Among 10 crystals of four elements, a crystal with an effective electron mass of 0.76 mₑ, to within 0.03 mₑ, was sought. Candidates were calculated one after another with HSE06, using the unnamed code. For each candidate, the minimum direct gap obtained in earlier calculations is listed in the table that follows.

| candidate | structure | minimum direct gap (eV) |
|---|---|---|
| ScAlGa2O6 | C2/m | 3.6 |
| LiScRhSb | F-43m | 1.5 |
| LiYRhSb | F-43m | 1.3 |
| Y2ScAlO6 | C2/m | 5.9 |
| Ba3ZnP2O | P4/mmm | 1.2 |
| BaTiAl2O6 | R32 | 3.1 |
| Ga6SbAsP4 | C222 | 1.5 |
| AlInAsP | P3m1 | 1.6 |
| Na2TaNbO6 | R3 | 4.3 |
| BaTi2PbO6 | Pmm2 | 3.4 |

Earlier results for crystals of four elements showed that those with a larger minimum direct gap mostly had a larger effective electron mass, and this guided the choice of candidates.

The first calculation, for AlInAsP, yielded 0.14 mₑ.

Being too low, the result led to the choice of Na2TaNbO6, a crystal with a larger minimum direct gap of 4.3 eV, which yielded 0.69 mₑ.

The value lay below the target, so the search moved to a larger minimum direct gap. For Y2ScAlO6, with 5.9 eV, the calculation gave 0.87 mₑ.

After three runs, the search was closed without a result. The rule that guided it, applied to the values already obtained, called for a minimum direct gap between 4.3 eV and 5.9 eV. No candidate that remained untried fell within these bounds, and the nearest value found was 0.69 mₑ, for Na2TaNbO6.